### Searching films with (010) faces for a set work function

Of 11 films with (010) faces, we looked for one with a work function of 4.83 eV to within 0.08 eV, calculating the work function with PBEsol in SIESTA for one candidate at a time.

Values of mean nearest-neighbour distance for all candidates were already available from earlier calculations:

| candidate | crystal structure | film | mean nearest-neighbour distance (Å) |
|---|---|---|---|
| LiBi2(010) | Cmcm | 15.3 Å | 3.16 |
| ZrHfNi2(010) | – | 10 Å, Hf at the surface | 2.59 |
| PtSi(010) | Pnma | 7.3 Å | 2.38 |
| InPb(010) | C2/m | 13.7 Å | 3.25 |
| FeNiF4(010) | Cmmm | 13.4 Å | 2.01 |
| NiSi2P3(010) | Imm2 | 11.1 Å | 2.25 |
| AgAu2Sn(010) | Cmcm | 10.2 Å | 2.88 |
| In2Sn(010) | C2/m | 8.4 Å | 3.15 |
| Fe3Co5W2(010) | – | 10 Å, W at the surface | 2.43 |
| ZrNi(010) | – | 15 Å, Zr at the surface | 2.61 |
| Zr2TiNi3(010) | – | 15 Å, Ti at the surface | 2.55 |

In earlier results for films with (010) faces, the work function was mostly smaller when the mean nearest-neighbour distance was larger. The candidates were chosen with this in mind.

1. For the first candidate, ZrHfNi2(010), the work function came out as 3.44 eV.
2. The result was below the target, so FeNiF4(010) came next, at a smaller mean nearest-neighbour distance of 2.01 Å. It gave 5.32 eV.
3. A linear estimate from the last two results gave a mean nearest-neighbour distance of about 2.16 Å. The closest remaining candidate was NiSi2P3(010) (2.25 Å), which gave 5.50 eV.
4. NiSi2P3(010) did not follow the rule of thumb, and its result moved away from the target. The mean nearest-neighbour distance was clearly not all that mattered, and we kept going. Since the result was too high, we chose Zr2TiNi3(010), with a larger mean nearest-neighbour distance of 2.55 Å. It gave 3.59 eV.
5. From a straight line through the two latest results, the target lay near a mean nearest-neighbour distance of 2.36 Å. We took PtSi(010), at 2.38 Å, and obtained 4.89 eV.

This was the crystal the search had been looking for, found after five runs.